The search covers 14 crystals that contain lithium, with a density of 3.52 g/cm³, within 0.09 g/cm³, as the aim. One candidate at a time is calculated with PET-OMat-S+D3(BJ) in UPET 0.3.1.

The table gives the known mean atomic mass of each candidate.

| candidate | structure | mean atomic mass (u) |
|---|---|---|
| Li2O | antifluorite | 10 |
| Li8ZrO6 | R-3 | 16 |
| LiGeBS4 | I-4 | 31 |
| LiH3CO3 | Pna2_1 | 9 |
| LiTlC | half-Heusler | 74 |
| Li8HfO6 | R-3 | 22 |
| Li3VO4 | Pmn2_1 | 17 |
| NaLiNb2Br12 | Pc | 73 |
| SrLiTiH6 | F-43m | 16 |
| LiGaS2 | I-42d | 35 |
| LiNbO3 | C2/m | 30 |
| Li2AlCoO4 | C2/m | 20 |
| CaLiSb | P4/nmm | 56 |
| LiAgB2S4 | I-4 | 33 |

Earlier results for crystals that contain lithium show that those with a higher mean atomic mass mostly have a higher density. The choice of candidate follows this rule.

For LiH3CO3, the first candidate, the density comes out as 1.54 g/cm³. Since the result is too low, LiGaS2 is taken next, with its higher mean atomic mass of 35 u. It gives 3.00 g/cm³. The result is too low, which points to a higher mean atomic mass. The next candidate is therefore CaLiSb, with a mean atomic mass of 56 u, and it gives 3.94 g/cm³. The results so far, together with the rule that guided the search, place the mean atomic mass of the wanted crystal between 35 u and 56 u, yet no untried candidate falls in that interval. The closest result, 3.94 g/cm³, belongs to CaLiSb, and the search ends here after three runs.